### Share of Ca replaced by Li required for a target density in Ca (fcc)

Calculations with PBEsol in VASP are used to find the share of Ca replaced by Li at which Ca (fcc) has a density of 1.621 g/cm³, within 0.050 g/cm³. Runs are possible only at the following settings: 0, 25, 50, 75 and 100 %.

A first run is made at 75 % and gives 0.953 g/cm³. The value lies below the target. To establish the direction, a further run is made at 100 %, which gives 0.576 g/cm³. A straight line through the last two runs reaches the target at about 31 %. The nearest available setting, 25 %, gives 1.462 g/cm³. From a straight line through the two most recent results, the target is expected near 12 %. At 0 %, the closest available setting, 1.639 g/cm³ is obtained. With this, 1.621 g/cm³ is reached within the tolerance, and no further setting is tried.